### Searching crystals of four elements for a wanted formation energy

To find which of 13 crystals of four elements has a formation energy of −2.39 eV/atom within 0.10 eV/atom, we run r2SCAN calculations in VASP, one candidate at a time. Earlier calculations give the mean nearest-neighbour distance of each candidate, as listed below.

```
candidate   structure  mean nearest-neighbour distance (Å)
CdPb3Te3Se       Pmmm                                3.100
CaCr4CoO8       F-43m                                2.000
AlIn2PN2           Cm                                2.080
Cu3BiAs2P       P-6m2                                2.406
MgSn2PbTe4       Imma                                3.114
SiGeSnTe6          Cc                                2.622
Ba2TaGaO6       Fm-3m                                2.176
CsScNb2O7      P4/mmm                                2.085
Sr2SiGeO6      P4/mmm                                1.995
Ca3Sc2HfO9      P-3m1                                2.152
LaNbSi2O8       I-4m2                                1.740
Sr2VAlO6        Fm-3m                                2.049
ZrNbPb2O6      P4/mmm                                2.210
```

Earlier work on crystals of four elements suggests a helpful rule for them: where the mean nearest-neighbour distance is larger, the formation energy is mostly higher as well. This guides the choice.

First up is CdPb3Te3Se, which gives −0.51 eV/atom. With the result above the target, we try SiGeSnTe6, whose mean nearest-neighbour distance of 2.622 Å is smaller. Its result is −0.03 eV/atom. Here the trend fails: SiGeSnTe6 lands further from the target, so factors other than the mean nearest-neighbour distance must play a part. The search goes on. Since the result is above the target, the next candidate should have a smaller mean nearest-neighbour distance. We pick Sr2SiGeO6 (1.995 Å), which gives −2.75 eV/atom. From a linear estimate based on the last two results, the target lies at a mean nearest-neighbour distance of about 2.078 Å. Among those left, AlIn2PN2 is nearest (2.080 Å) and gives −0.40 eV/atom. A linear estimate from the last two results points to a mean nearest-neighbour distance near 2.008 Å. The nearest remaining candidate is CaCr4CoO8, at 2.000 Å, which yields −2.37 eV/atom. This crystal fits the target of −2.39 eV/atom, which ends the search.